The aim of this part was to find the pressure at which the lattice parameter b of B2PN (Cmm2) reached 7.11 Å, within 0.05 Å. To answer this, calculations were run with GFN1-xTB in tblite. Runs were possible only at the settings 0, 1.5, 3, 4.5 and 6 GPa, so the calculations were limited to these values.

At 3 GPa, the first calculation gave 6.47 Å. At this point the value was too low. From physics, pressure usually shortens the lattice parameters. Following this, 1.5 GPa was run next and gave 6.71 Å. A linear estimate from the last two runs put the target at about -1.0 GPa. The closest setting available was 0 GPa, and the run there gave 7.09 Å. The result was within the tolerance, and the search ended here after three runs.